Tuning the strain normal to the plane of ZrS2 (P2_1/c) by biaxial strain in the (010) plane

To establish the biaxial strain in the (010) plane that gives ZrS2 (P2_1/c) a strain normal to the plane of −1.44 %, within 0.10 %, a series of PET-OMAD-S calculations is run in UPET 0.3.1. Calculations are available only at -1.6, -0.8, +0.8 and +1.6 %.

A first calculation at +0.8 % yields −0.65 %. A crystal that is stretched in a plane usually gets thinner across it, as is known. As the value so far is too high, the search continues with +1.6 %, which produces −1.37 %. With this result inside the tolerance, the search is complete after two runs.